### Which biaxial strain in the (001) plane gives BaCu2S2 (I4/mmm) the wanted volume per atom

The goal is to find the biaxial strain in the (001) plane at which the volume per atom of BaCu2S2 (I4/mmm) comes to 18.42 Å³, give or take 0.04 Å³. The tool for this is PBEsol, run in Quantum ESPRESSO 7.5. The calculations could be run only at 0, +1, +2 and +3 %.

A first run at 0 % returns 18.32 Å³. The value stands too low at this point. Because stretching a crystal usually gives it more volume, the right move is clear. The search goes to +1 %. There it finds 18.51 Å³. The target of 18.42 Å³ sits between two neighbouring settings, 0 % and +1 %. Both results stay outside the tolerance. So the search ends without a hit. The closest result belongs to +1 %: 18.51 Å³. A straight line between the two points meets the target at about +0.5 %.